### Formation energy of crystals of space group Cmmm: locating a target value

Task: find, among 11 crystals of space group Cmmm, a crystal whose formation energy is -3.488 eV/atom (tolerance 0.100 eV/atom). Method: MACE-MPA-0, program: MACE, one candidate per run. The following table lists the mean nearest-neighbour distance of each candidate, known from earlier calculations.

```
candidate,mean nearest-neighbour distance (Å)
Co3Ru,2.5537
Fe9AuSn2,2.6720
TaAg,2.7534
TiRuO4,1.9870
BaCaAl8,2.8164
NbAl8CuRh2,2.5644
Ba4Zr5SnO15,2.2910
VBiSe4,2.5426
ZrTiNi4Si4,2.3837
Hf3TiO8,2.1463
Hf3VN4,2.2269
```

Among crystals of space group Cmmm, a larger mean nearest-neighbour distance has mostly gone with a higher formation energy in earlier results. The search uses this as a guide.

We start with BaCaAl8. The result is -0.208 eV/atom. To lower the result, Hf3TiO8 is taken next, with a smaller mean nearest-neighbour distance of 2.1463 Å. It gives -3.463 eV/atom. With -3.463 eV/atom, Hf3TiO8 fulfils the condition after two runs.